The question is what pressure brings the density of K2GaAgH6 (Fm-3m) to 3.912 g/cm³, give or take 0.030 g/cm³. It is settled by PBEsol calculations in GPAW 26.7.0. The available settings are 0, 3, 6 and 9 GPa, and no others.

Starting at 0 GPa, the value comes out at 3.736 g/cm³. The value so far is too low. Since pressure raises the density, the next setting is 6 GPa, on the side this points to. It gives 4.103 g/cm³. Drawing a straight line through the last two results puts the target near 2.9 GPa. At 3 GPa, the nearest available, the value is 3.933 g/cm³. The result is within the tolerance. The search is complete after three runs.